## The biaxial strain in the (001) plane needed for a target density in Si2CN4 (Aea2)

The question for this entry: at which biaxial strain in the (001) plane does the density of Si2CN4 (Aea2) reach 2.141 g/cm³, within 0.005 g/cm³? We answer it with PBE calculations in VASP 6.6.1. Only 0, +1.2, +2.4 and +3.6 % are available as settings for a run.

At 0 % the result is 2.176 g/cm³.

Our last value was too high, and since stretching a crystal usually lowers its density, we know where to look next. The run at +1.2 % gives 2.139 g/cm³.

The result lies within the tolerance, and we stop the search at this point.

For exactly 2.141 g/cm³, interpolation between the runs gives about +1.14 %.